Using PET-MAD-S 1.6 in UPET 0.3.1, I calculate the surface energy of 10 films with (110) faces that contain antimony one at a time until one gives 0.256 J/m² within 0.030 J/m².

I list below the mean nearest-neighbour distance of each candidate, as known from earlier calculations.

```json
[
  {"candidate": "InSb(110)", "crystal structure": "zinc blende", "film": "18.8 Å", "mean nearest-neighbour distance (Å)": 2.8191},
  {"candidate": "K3Sb(110)", "crystal structure": "Fm-3m", "film": "11.9 Å", "mean nearest-neighbour distance (Å)": 3.5337},
  {"candidate": "YPtSb(110)", "crystal structure": "half-Heusler", "film": "9.2 Å", "mean nearest-neighbour distance (Å)": 2.7591},
  {"candidate": "BaZnPdSb2(110)", "crystal structure": "P4/nmm", "film": "9.5 Å", "mean nearest-neighbour distance (Å)": 2.8485},
  {"candidate": "Na2Mg2SbAs(110)", "crystal structure": "Pmma", "film": "9.0 Å", "mean nearest-neighbour distance (Å)": 2.7700},
  {"candidate": "Ba2AgSb(110)", "crystal structure": "Heusler", "film": "5.9 Å", "mean nearest-neighbour distance (Å)": 3.4865},
  {"candidate": "CoSbO4(110)", "crystal structure": "Imma", "film": "8.4 Å", "mean nearest-neighbour distance (Å)": 1.9020},
  {"candidate": "Sr2MgSb2(110)", "crystal structure": "Cmc2_1", "film": "9.2 Å", "mean nearest-neighbour distance (Å)": 2.9554},
  {"candidate": "ZnSnSb2(110)", "crystal structure": "I-42d", "film": "8.9 Å", "mean nearest-neighbour distance (Å)": 2.6829},
  {"candidate": "AlSb(110)", "crystal structure": "zinc blende", "film": "6.5 Å", "mean nearest-neighbour distance (Å)": 2.6520}
]
```

Among films with (110) faces that contain antimony, those with a larger mean nearest-neighbour distance have mostly shown a lower surface energy in earlier results. I relied on this when selecting candidates.

Starting with Sr2MgSb2(110), I obtain a surface energy of 0.848 J/m².

To bring the value down, I pick K3Sb(110), with a larger mean nearest-neighbour distance (3.5337 Å), and get 0.270 J/m².

It matches the target of 0.256 J/m², so the search ends with this crystal.